Screening of crystals of two elements by electronic permittivity

The aim was to find which of 15 crystals of two elements had an electronic permittivity of 2.61, within 0.20. The electronic permittivity was calculated for one candidate at a time with PBE in Quantum ESPRESSO 7.5. The table below lists the minimum direct gap of each candidate, taken from earlier calculations.

```
candidate,structure,minimum direct gap (eV)
Ta2O5,Cmmm,2.830
NaI,rock salt,3.568
BeF2,fluorite,7.293
BaO2,I4/mmm,2.338
ZrO2,P4_2/nmc,4.139
MgSe,rock salt,2.390
SiS2,I-42d,3.297
SiO2,P3_121,6.005
ScP,zinc blende,1.623
Na2S,antifluorite,2.450
LiO,P6_3/mmc,2.069
BaTe,rock salt,1.978
WN2,P6_3/mmc,1.705
Li3As,Fm-3m,2.311
SrH2,fluorite,2.917
```

Among crystals of two elements, earlier results had shown that the electronic permittivity was mostly lower where the minimum direct gap was larger. The candidates were picked with this in mind.

The calculation for LiO, taken first, gave 3.14. Too high, so the search moved to a larger minimum direct gap, choosing BaO2 at 2.338 eV. It gave 3.52. Against the rule of thumb, BaO2 took the result further from the target. The minimum direct gap was clearly not the only factor, and the search continued. Being too high, the result pointed to a larger minimum direct gap. SrH2 (2.917 eV) was calculated next and gave 3.59. With SrH2, the result moved away from the target despite its minimum direct gap. The rule of thumb did not hold here, and the search went on. Since the value exceeded the target, NaI, with its larger minimum direct gap of 3.568 eV, was taken next, giving 3.33. By a straight line through the last two points, the target lay at a minimum direct gap of about 5.371 eV. Among the remaining candidates SiO2 was nearest (6.005 eV) and gave 2.43. This one fell within the tolerance and was taken as the result of the search for 2.61.